### Finding the biaxial strain in the (001) plane that gives BaSrHfTiO6 (Pmmm) a chosen density

Which biaxial strain in the (001) plane gives BaSrHfTiO6 (Pmmm) a density of 6.851 g/cm³, within 0.007 g/cm³? Calculations with PET-MAD-S 1.6+D3(BJ), carried out in UPET, settle this. The accessible settings are limited to -0.5, 0, +0.5 and +1 %.

Starting at 0 %, the calculation returns 6.898 g/cm³. Because stretching a crystal usually lowers its density, the search can respond to a value that is too high in a definite way. It continues with +1 %. That run gives 6.802 g/cm³.

Drawing a straight line through the two latest points places the target near +0.49 %. The run is made at +0.5 %, the nearest available setting, and gives 6.850 g/cm³. This result is within the tolerance. No further run is needed.